## Setting the change in volume per atom of CaMg2As2 (P-3m1) by pressure

At which pressure does the change in volume per atom of CaMg2As2 (P-3m1) reach −2.04 %, within 0.20 %? PET-OMat-S calculations in UPET are used to find out. Runs are available only at 1, 2, 3 and 4 GPa.

The search starts at 2 GPa, where the value is −3.70 %. The value falls short of the target. With a single point the direction is unknown, so the next run is at 3 GPa, giving −5.36 %.

The last two results, joined by a straight line, point to about 1.0 GPa. We run the nearest available setting, 1 GPa, and obtain −1.93 %. The value falls inside the tolerance, and the search ends here.